The question is at which thickness of a film with (110) faces the electron affinity of LiH (rock salt) reaches 1.65 eV, within 0.01 eV. I answered it with LDA calculations in ABINIT 10.8.3. The crystal structures were relaxed with PBE beforehand, and these calculations use those geometries. Runs are restricted to the following settings: 5.7, 8.5, 11.4 and 14.2 Å.

Starting at 14.2 Å, the result is 1.80 eV. The first result, taken at the outermost setting, exceeded the target. The search can only move one way from there, so 8.5 Å followed, giving 1.64 eV. That meets the target within the tolerance, and the search ends there.